For Y6ScInN8 (P2/m), we looked for the biaxial strain in the (100) plane at which the density was 6.144 g/cm³, give or take 0.006 g/cm³. We ran PBEsol in VASP at one setting after another. We could only run calculations at -1.5, -1, -0.5 and 0 %, so we limited the search to these settings.

Our first run was at −1 %. It gave 6.187 g/cm³.
At this point the value was too high. We knew that stretching a crystal usually lowers its density, so we chose 0 % as the next setting, on the side that this pointed to. It gave 6.103 g/cm³.
A straight line through the last two runs reached the target at about −0.49 %. The nearest setting available was −0.5 %, which gave 6.145 g/cm³.
The value lay within the tolerance, and the search was complete after three runs.

The following table summarizes each run described above, from the first to the last.

| strain (%) | density (g/cm³) |
|---|---|
| −1 | 6.187 |
| 0 | 6.103 |
| −0.5 | 6.145 |